The mean nearest-neighbour distance of TaAl3 (I4/mmm) should reach 2.66 Å, within 0.01 Å. The pressure needed for this is found from PET-MAD-S 1.6 calculations in UPET 0.3.1. Calculations are available only at the following settings: 0, 3, 6 and 9 GPa.

The first run, at 0 GPa, gives 2.71 Å. The result is too high, and because pressure usually brings the atoms closer together, the next setting is 3 GPa. It yields 2.69 Å.

The last step fell short of the target, so the search continues to 6 GPa, which gives 2.68 Å. The direction was right and the distance too short. At 9 GPa, the value is 2.66 Å. With this value inside the tolerance, the search is complete after four runs.